We seek the strain along [100] under uniaxial stress that brings the uniaxial stress of Fe3Co2Ni (Cmmm) to 1.6 GPa, within 0.3 GPa, using PET-OMat-S calculations in UPET 0.3.1. Runs can be made only at -3, -1.5, +1.5 and +3 %.

At +3 %, the first run gives 2.6 GPa.

The value so far is too high. Since more stretching needs more tensile stress, the next setting is +1.5 %, on the side this indicates. It gives 1.7 GPa. The target is 1.6 GPa, and this result is within the tolerance. Total: two runs.